### Tuning the shear modulus of Ge (diamond) by share of Ge replaced by Si

This section records a search for the share of Ge replaced by Si at which the shear modulus of Ge (diamond) equals 51.30 GPa to within 0.60 GPa. All runs used PBE in VASP. I can only run the calculation at the following settings: 25, 62.5, 87.5 and 100 %.

At 62.5 %, the first run gives 57.93 GPa. The value is too high. With a single run the direction is not yet clear, so I tried 87.5 % next, which gives 61.00 GPa. Taking the last two runs and joining them by a straight line gives about 9 % for the target. Running 25 %, the closest available, gives 51.69 GPa. I accepted this value, since it lies within the tolerance, and made no further runs.